### Finding the strain along [111] under uniaxial stress that gives FeSi (P2_13) a chosen maximum zone-centre phonon frequency without LO shift

For FeSi (P2_13), a maximum zone-centre phonon frequency without LO shift of 496.14 cm⁻¹ is targeted, with a tolerance of 0.90 cm⁻¹. The strain along [111] under uniaxial stress is varied, and each setting is calculated with r2SCAN in VASP. The search is restricted to -1.6, -0.8, 0, +0.8 and +1.6 %, since runs are possible at these settings alone.

Starting at −1.6 %, the calculation returns 504.70 cm⁻¹. The first run was made at an extreme setting. Its result was too high. This left only the settings on one side as candidates. The next choice was −0.8 %, which gave 496.63 cm⁻¹. This value is within the tolerance. The search ends after two runs.